Sequential PBE+D3 calculations in SIESTA 5.4.2 are used to identify, among 12 crystals of three elements, a crystal with a band gap of 0.54 eV within 0.09 eV. Input structures were relaxed with LDA in a separate step. Known values of mean atomic mass for all candidates are as follows.

| candidate | structure | mean atomic mass (u) |
|---|---|---|
| GaInO3 | R-3 | 46.51 |
| Al2BiAs | R3m | 84.47 |
| Ga2BSb3 | Cc | 85.92 |
| Cd8SeS7 | P3m1 | 75.17 |
| Al3Ga4As7 | Cm | 63.16 |
| Mg8SeS7 | P3m1 | 31.11 |
| Si3Ge3N8 | Imm2 | 29.59 |
| GaAl3As4 | R3m | 56.29 |
| Ga2BP3 | Cc | 40.53 |
| Zn8SeS7 | P3m1 | 51.65 |
| NaLuS2 | R-3m | 65.52 |
| Hg8SeS7 | P3m1 | 119.26 |

Candidates are ordered using a trend found earlier for crystals of three elements, in which a higher mean atomic mass mostly goes with a smaller band gap.

1. The search starts with Zn8SeS7: 2.22 eV.
2. The next candidate, Ga2BSb3, has a higher mean atomic mass of 85.92 u, chosen because the last result was too high. Its result is 0.58 eV.

Ga2BSb3 meets the target with 0.58 eV (target 0.54 eV), after two runs.